Which of 12 crystals of space group Pnnm has a transverse speed of sound of 4.6 km/s within 0.1 km/s? Transverse speed of sound is calculated one candidate at a time with PET-MAD-S 1.6 in UPET.

Below are the mean nearest-neighbour distances of all candidates, as calculated earlier.

```
candidate  mean nearest-neighbour distance (Å)
TiMoN2                                  2.1534
RuP2                                    2.2741
RuSb2                                   2.6524
FeTe2                                   2.5509
VMoN2                                   2.1053
RuBi2                                   2.7237
OsAs2                                   2.4592
NbMoN2                                  2.1987
FeSe2                                   2.3653
RuMoN2                                  2.1408
HfMoN2                                  2.2330
RuAs2                                   2.4568
```

The search is guided by earlier results for crystals of space group Pnnm: where the mean nearest-neighbour distance is larger, the transverse speed of sound is mostly lower.

First candidate: VMoN2, 5.0 km/s. The value is above the target, so the next candidate has a larger mean nearest-neighbour distance. This is NbMoN2 (2.1987 Å), which gives 4.7 km/s. Match found after two runs: this crystal meets 4.6 km/s within tolerance.